Target: a strain normal to the plane of 2.07 % for ScGaAu (P6_3mc), within 0.20 %. Setting varied: biaxial strain in the (0001) plane. Method: PET-MAD-S 1.6 in UPET. Keep in mind that the calculations are available at -1.6, -0.8, +0.8 and +1.6 % and at no other settings.

At +1.6 %, the result is -2.49 %. At this point the result is too low. It is known that a crystal that is stretched in a plane usually gets thinner across it. Following that, the next run uses -0.8 %, and the value there is 1.12 %.

From a linear estimate through the last two points, the target should be reached at roughly -1.43 %. Running at the nearest setting, -1.6 %, gives 2.21 %. This falls inside the tolerance, so no further runs are needed. In total the search took three runs.

All of the runs discussed so far are summarised below, in the order in which they were performed.

```
strain (%)	normal strain (%)
1.6	-2.49
-0.8	1.12
-1.6	2.21
```